The minimum direct gap was to come to 3.742 eV, within 0.100 eV, for one of 11 crystals of space group Fm-3m. The candidates were calculated singly with HSE06@PBE in GPAW 26.7.0. These calculations used structures relaxed previously with LDA. Each candidate's mean atomic mass, known beforehand, is given in the table below.

| candidate | mean atomic mass (u) |
|---|---|
| TaPb2BiO6 | 90 |
| K2TaNbO6 | 45 |
| K2SiF6 | 24 |
| K2TeCl6 | 46 |
| K2SeBr6 | 71 |
| CsTlF3 | 79 |
| Rb2TeCl6 | 57 |
| Cs2TeCl6 | 67 |
| CsTlCl3 | 89 |
| Rb2SnCl6 | 56 |
| NaLaZr2O6 | 44 |

The choice was guided by earlier results for crystals of space group Fm-3m, in which a higher mean atomic mass mostly went with a smaller minimum direct gap.

Rb2TeCl6 came first and gave a minimum direct gap of 3.454 eV.

The result was too low. Next came Rb2SnCl6, with a lower mean atomic mass of 56 u, which gave 3.713 eV.

That result was within the tolerance, and the search among the crystals ended with this one.